Using r2SCAN in VASP 6.6.1, we went through 12 crystals of space group Cmce one candidate at a time, looking for one with a density of 4.154 g/cm³, within 0.300 g/cm³. The mean atomic mass is already known for every candidate and is listed below.

| candidate | mean atomic mass (u) |
|---|---|
| H | 1 |
| Cl | 35 |
| Se | 79 |
| Zn | 65 |
| In | 115 |
| Bi | 209 |
| Ge | 73 |
| Pb | 207 |
| Sn | 119 |
| Tl | 204 |
| Se2C | 57 |
| B | 11 |

For crystals of space group Cmce, earlier results indicate that the density is mostly higher where the mean atomic mass is higher. We rely on this when choosing candidates.

Calculating Cl first, we find a density of 2.121 g/cm³.

The value lies below the target, so we move to Se, whose higher mean atomic mass of 79 u should help. It gives 4.279 g/cm³.

That result lies within the tolerance, which makes this crystal the one sought. The search took two runs in total.